Search over pressure for a chosen lattice parameter a of AgAu4Pd (P-6m2)

At which pressure does the lattice parameter a of AgAu4Pd (P-6m2) come to 4.56 Å, within 0.01 Å? This was determined from EAM calculations in LAMMPS. Apart from 0, 3, 6, 9 and 12 GPa, no settings are accessible to the runs.

The initial run was done at 0 GPa and yields 4.62 Å. The value so far is too high. Since pressure usually shortens the lattice parameters, the next run uses 6 GPa, which gives 4.56 Å. With this, the tolerance is satisfied and the search was stopped.